Find, with PBEsol in SIESTA, the strain along [1-100] under uniaxial stress that gives YSc2N3 (P-3m1) a density of 4.977 g/cm³ within 0.005 g/cm³. The calculations can be run at -1.6, -0.8, 0, +0.8 and +1.6 % and at no other setting.

First, at 0 %, the result is 5.002 g/cm³. The current value is too high. As stretching a crystal usually lowers its density, +1.6 % is the setting to try next. It gives 4.953 g/cm³. A linear estimate puts the target at about +0.82 %, so +0.8 % is next and gives 4.978 g/cm³. This lies within the tolerance. Done after three runs.